A target ionisation energy among films with (11-20) faces that contain sulfur

We have 13 films with (11-20) faces that contain sulfur. We want one whose ionisation energy is 4.5 eV, give or take 0.1 eV. Candidates are calculated one by one with PBEsol in Quantum ESPRESSO.

Below is the band gap for each candidate. These values come from earlier calculations.

| candidate | crystal structure | film | band gap (eV) |
|---|---|---|---|
| Zn2SeS(11-20) | P3m1 | 5.8 Å | 2.5 |
| Cd3Se2S(11-20) | P-3m1 | 7.9 Å | 0.6 |
| Ge5Te2Se2S(11-20) | R3m | 6.0 Å | 0.5 |
| HgPbTeS(11-20) | R3m | 4.8 Å | 1.7 |
| GeSnTeS(11-20) | R3m | 6.2 Å | 0.3 |
| InCuTeS(11-20) | R3m | 4.2 Å | 1.1 |
| LiNbS3(11-20) | R-3 | 6.1 Å | 0.9 |
| Mg3Te2S(11-20) | P3m1 | 6.5 Å | 2.3 |
| Pb2SeS(11-20) | P3m1 | 10.4 Å | 0.4 |
| ZnCdSeS(11-20) | R3m | 6.1 Å | 1.8 |
| ZnHgS2(11-20) | P3m1 | 3.9 Å | 2.2 |
| ZnCdHgS3(11-20) | P3m1 | 6.0 Å | 1.5 |
| Cd5Se2S3(11-20) | R3m | 6.3 Å | 1.6 |

Earlier results for films with (11-20) faces that contain sulfur show a pattern. Those with a larger band gap mostly have a higher ionisation energy. This guides our choice.

First up is Cd3Se2S(11-20), with a result of 5.3 eV.

That is too high. So we pick a crystal with a smaller band gap: GeSnTeS(11-20), whose band gap is 0.3 eV. It gives 4.5 eV.

That is the crystal we wanted. It took two runs.